Finding the thickness of a film with (100) faces that gives Cs2IF (P4/mbm) a chosen mean nearest-neighbour distance

At what thickness of a film with (100) faces does the mean nearest-neighbour distance of Cs2IF (P4/mbm) reach 3.06 Å, within 0.01 Å? Calculations with vdW-DF-C09 in SIESTA answer this. Runs are possible only at 4.4, 8.7, 13.1 and 17.4 Å.

Start at 4.4 Å. This gives 3.01 Å. The result is too low, and the first run sat at the edge of the range. So only one direction is left. Running 8.7 Å gives 3.03 Å. The step helped but fell short. Continuing to 17.4 Å gives 3.08 Å. The target lies between the results at 8.7 Å and 17.4 Å. So we try 13.1 Å, between them. It gives 3.06 Å. This meets the target, 3.06 Å, within the tolerance. The search took four runs.